To see where the band gap of MgZnSiO4 (Imma) comes to 2.95 eV within 0.01 eV, I varied the biaxial strain in the (001) plane and calculated each case with PW91 in SIESTA. Before these calculations I had relaxed the crystal structures with PBEsol. Runs are possible only at -1.6, -0.8, 0, +0.8 and +1.6 %.

My first run, at 0 %, gave 2.90 eV. That is too low, and from one run I couldn't tell which way to go, so I tried +1.6 % next. It gave 2.86 eV. The last two runs, joined by a straight line, point to about -2.00 %. I went with -1.6 %, the closest I could do, which gave 2.95 eV. That falls within the tolerance, so I did not need further runs. It took three runs in all.